### Finding a crystal with a given formation energy among crystals that contain iridium

Among 16 crystals that contain iridium, which one has a formation energy of -0.834 eV/atom, within 0.090 eV/atom? Calculations with PBE+U in VASP check one candidate at a time.

We already have the volume per atom of each candidate from earlier calculations. They are listed below.

| candidate | structure | volume per atom (Å³) |
|---|---|---|
| Gd4Ga6Ir7 | Im-3m | 17.9 |
| Gd4RhIr6Ge6 | Im-3m | 17.9 |
| NiIr3O6 | Cmmm | 11.5 |
| CoPt2IrO6 | Cmmm | 11.5 |
| Gd2Ir12Sb7 | P-6 | 19.0 |
| Ba2MnIrO6 | I4/mmm | 14.1 |
| VAg3IrO5 | P1 | 13.7 |
| Ba3VIr2O9 | P6_3/mmc | 13.6 |
| LiNiIrO4 | P1 | 10.9 |
| Cr4Ir2O9F2 | C2/m | 12.2 |
| Eu2Ir3Pb5 | Cmc2_1 | 24.7 |
| Gd2Co2IrGe5 | Ima2 | 17.3 |
| GdHo3Ir14C6 | P6/mmm | 14.3 |
| Gd2IrSi3 | P6/mmm | 19.8 |
| V2Ir2O7 | Fd-3m | 10.7 |
| Sr3V2IrO9 | C2/c | 12.6 |

We choose by volume per atom. For crystals that contain iridium, a larger volume per atom has mostly gone with a higher formation energy. Ba3VIr2O9 is calculated first. Its formation energy is -2.324 eV/atom. Below the target. The next candidate, Gd2IrSi3, has a larger volume per atom of 19.8 Å³. It gives -0.887 eV/atom. So this is the crystal we wanted. It meets -0.834 eV/atom.